We look for the biaxial strain in the (10-10) plane that brings the density of SiC (P3m1) to 3.26 g/cm³. A deviation of 0.01 g/cm³ is allowed. The method is EDIP, in LAMMPS. The available settings are -2.4, -1.2, 0, +1.2 and +2.4 %, and no others.

We begin at -2.4 % and get 3.32 g/cm³. The result is too high. Recall that stretching a crystal usually lowers its density. We therefore try 0 % and get 3.21 g/cm³.

A straight line through the last two runs reaches the target at about -1.1 %. The nearest available setting is -1.2 %. It gives 3.27 g/cm³. This meets the target 3.26 g/cm³. No further runs are needed.